For W (bcc), the pressure is varied until the Fermi velocity is 8.273 ×10⁵ m/s within 0.010 ×10⁵ m/s. All runs use PBEsol in VASP. Calculations can be run at 0, 2, 4 and 8 GPa only.

The search starts at 0 GPa, with a result of 8.220 ×10⁵ m/s. Because the first run, at the end of the range, already came out too low, the search moves to the remaining side and continues with 2 GPa: 8.270 ×10⁵ m/s. This is within the tolerance. The search is complete after two runs.